**A search over strain along [001] under uniaxial stress for a target mean nearest-neighbour distance of InH2F (P4/mmm)**

We determine the strain along [001] under uniaxial stress for which the mean nearest-neighbour distance of InH2F (P4/mmm) equals 1.949 Å within 0.001 Å, and we do so by running PBEsol calculations in Quantum ESPRESSO. We can only run the calculations at -1.5, -0.75, 0, +0.75 and +1.5 %.

The search starts at 0 %, where the result is 1.946 Å. So far the result is too low. We know that stretching a crystal usually moves its atoms apart. This points to +0.75 %, which yields 1.949 Å. The search stops here, with two runs in total, because this value matches 1.949 Å closely enough.